# Screening crystals that contain aluminium for a target volume per atom

This search covers 15 crystals that contain aluminium. The target volume per atom is 29.121 Å³, with a tolerance of 0.600 Å³. One candidate at a time is calculated with PBEsol, using VASP 6.6.1. The mean atomic mass of all candidates is already available. It is listed below.

```
candidate,structure,mean atomic mass (u)
Mg2AlAgS4,I-4,39.0
NaAlSiO4,P6_3,20.3
Al2InAgTe4,I-4,98.4
Al2BiAs,P-4m2,84.5
AlIn7Sb2As6,Pm,95.2
AlGaIn6Sb6P2,Imm2,98.6
ZrAl2Ru,F-43m,61.6
AlB2As2P,P3m1,38.2
MgAl2Se4,spinel,56.3
BeAl2SiN4,I-42m,18.4
Al2Os,I4/mmm,81.4
Al6Sb2AsP3,Pm,47.8
Al2In3Sb2P3,Cm,73.5
AlGa3SbPN2,Pm,52.1
BaAlGaBr2O3,P-62c,55.2
```

Earlier results for crystals that contain aluminium show a pattern. Those with a higher mean atomic mass mostly have a larger volume per atom. This guides our choice among them.

The search begins with BaAlGaBr2O3, which gives 18.614 Å³. The value lies below the target. So the next candidate should have a higher mean atomic mass. We take Al2InAgTe4, whose mean atomic mass is 98.4 u. The result is 29.398 Å³. This crystal meets the target within the tolerance. No further candidates are needed.